Which of 10 crystals with the rock-salt structure has a band gap of 3.57 eV, within 0.30 eV? This is found by calculations with HSE06 in the unnamed plane-wave code, one candidate at a time. The candidates are listed below, with their known mean atomic mass.

```
candidate  mean atomic mass (u)
LiCl                         21
ZnS                          49
AgI                         117
NaF                          21
CaS                          36
RbCl                         60
MgS                          28
MgO                          20
LaN                          76
CsI                         130
```

Earlier results for crystals with the rock-salt structure show that those with a higher mean atomic mass mostly have a smaller band gap. This is used to guide the choice. A first calculation is made for LiCl. It gives 7.72 eV. The value is too high. The next candidate, LaN, has a higher mean atomic mass (76 u). For it, 0.73 eV is obtained. A straight line through the last two results puts the target at a mean atomic mass of about 54 u. Of the crystals left, ZnS comes nearest, with 49 u. It gives 0.75 eV. This is too low. So a crystal with a lower mean atomic mass is taken next: MgS, with 28 u. It gives 3.80 eV. This is the crystal that was looked for, and the search ends.